Crystals of space group Pmm2 that contain carbon: screening for a target formation energy

Target for this search: a formation energy of 0.8124 eV/atom, within 0.0700 eV/atom, among 13 crystals of space group Pmm2 that contain carbon. The candidates are calculated one by one with PBEsol in VASP. For each candidate, the volume per atom is available from earlier work and is summarised here.

```
candidate,volume per atom (Å³)
Ta3NbCr2C6,10.328
TaGeSnC,19.221
SiPbC2,15.208
GeSnPbC,23.179
Mo2AsC,13.043
VWCN,9.426
Si2GeC,15.403
Ti2SiC,13.279
HfSi3Ge2C2,15.800
HfTi3C2N2,10.216
Ta3Nb3C2N4,10.844
BAsC2,9.173
Ta2WMoC4,10.777
```

Previous results for crystals of space group Pmm2 that contain carbon point to a common tendency, namely that a larger volume per atom mostly accompanies a higher formation energy. This informs the choice. Starting with HfTi3C2N2, the result was -1.4730 eV/atom. The value lies below the target. The next calculation was for GeSnPbC, which has a larger volume per atom (23.179 Å³), and the result was 0.8139 eV/atom. The result matches the target of 0.8124 eV/atom, so this is the crystal that was looked for. The search took two runs.